At which thickness of a hydrogen-capped film with (110) faces does SiGe (zinc blende) have a minimum direct gap of 1.29 eV, within 0.05 eV? To find out, we run revPBE calculations in Quantum ESPRESSO 7.5 at several settings. The geometries were taken from an earlier relaxation with PBEsol, a method different from the one used here. Here the available settings are 3.9, 5.9, 7.9 and 9.8 Å, and results exist for no others.

At 3.9 Å, the first run gives a value of 2.22 eV. We started at one end of the available settings, and the value there is too high. Only the settings on the opposite side can help, so the next run uses 7.9 Å and yields 1.30 eV. That is close enough to the target, and the search is complete after two runs.